### Selecting from crystals that contain hafnium by band gap

The question is which of 10 crystals that contain hafnium reaches a band gap of 4.220 eV, with a tolerance of 0.100 eV. PW91 calculations in VASP test one candidate at a time. The calculations start from structures already relaxed with PBE. Already available for each candidate is its mean atomic mass, as follows.

| candidate | structure | mean atomic mass (u) |
|---|---|---|
| Hf2Si3C5 | P3m1 | 50.13 |
| Hf4Cr2CN | P-3m1 | 105.50 |
| Hf3V2N5 | Immm | 70.74 |
| ZrHfO4 | Cmmm | 55.62 |
| HfWO5 | I4mm | 63.19 |
| ZrHfSi2O8 | Pm | 37.82 |
| Y2Zr3Hf2Ti | Fmm2 | 107.04 |
| ZrHfO4 | R-3m | 55.62 |
| ZrHfSi2 | Pmc2_1 | 81.47 |
| Hf3GeO8 | C2/m | 61.34 |

The choice rests on earlier results for crystals that contain hafnium, in which a higher mean atomic mass mostly comes with a smaller band gap. The first candidate is Hf4Cr2CN, and its band gap comes out as 0.000 eV. That lies below the target. Choosing a lower mean atomic mass leads to Hf2Si3C5, at 50.13 u, which gives 1.029 eV. That is too low, so a crystal with a lower mean atomic mass comes next: ZrHfSi2O8, with 37.82 u. It gives 4.215 eV. This crystal meets the target within the tolerance, which ends the search.